The aim is the biaxial strain in its plane at which HgSiSeC (single layer) has a mean nearest-neighbour distance of 2.1425 Å, within 0.0030 Å. Runs with PBE in CP2K are used to find it. Runs are available only at 0, +1.5, +3 and +6 %.

The search starts at 0 %, which gives 2.0847 Å. It is known that stretching a crystal usually moves its atoms apart. The value so far being too low, +3 % was chosen next and gave 2.1125 Å. By a straight line through the two latest values, the target lies at about +6.2 %. At +6 %, the nearest setting, the result is 2.1408 Å. The value is close enough to the target, so no further run is needed. The search took three runs.

The runs described above are collected below in chronological order.

```
strain (%)  mean nearest-neighbour distance (Å)
0                                        2.0847
3                                        2.1125
6                                        2.1408
```